The question addressed is at which biaxial strain in the (001) plane the maximum zone-centre phonon frequency without LO shift of MgC2 (rutile) comes to 1969.97 cm⁻¹, within 1.00 cm⁻¹. It is answered with r2SCAN calculations in the unnamed code. Calculations can be carried out at -0.5, 0, +0.5 and +1 % and at no other settings.

A first run is made at 0 % and gives 1977.68 cm⁻¹. This is too high, and one run does not show which way to go, so a second run is made at +0.5 %. It gives 1969.46 cm⁻¹. The tolerance is met, and the search is concluded after two runs.